Selecting from crystals of 5 elements by band gap

The search covers 9 crystals of 5 elements. Sought: a band gap of 3.3 eV within 0.1 eV, calculated with HSE06 in the unnamed code, one candidate per run. Candidates with their known mean atomic mass:

\begin{tabular}{lr}
\hline
candidate & mean atomic mass (u) \\
\hline
MgCu2SiSe2S2 (Fmm2) & 50.19 \\
BaCaInRuO6 (F-43m) & 48.93 \\
Y4Cu4Se3SO4 (I4mm) & 58.92 \\
Cu2AgC3S3N3 (Cm) & 34.10 \\
ZnCu2SiSe2S2 (C2) & 55.33 \\
ZnAg2GeSe2S2 (Fmm2) & 71.98 \\
ZnCuAgSiTe4 (I-4) & 96.91 \\
ZnAg2SnSe3S (Cm) & 83.60 \\
Cu2SeC2SN2 (Pm) & 36.27 \\
\hline
\end{tabular}

The choice of candidate relies on earlier results for crystals of 5 elements, in which a higher mean atomic mass mostly came with a smaller band gap.

First run on ZnCuAgSiTe4: 1.0 eV.

Being below the target, this result points to a crystal with a lower mean atomic mass. BaCaInRuO6, whose mean atomic mass is 48.93 u, gives 2.4 eV.

Since the value is below the target, Cu2AgC3S3N3 follows, with its lower mean atomic mass of 34.10 u. It gives 3.3 eV.

This crystal is the one sought. Search complete.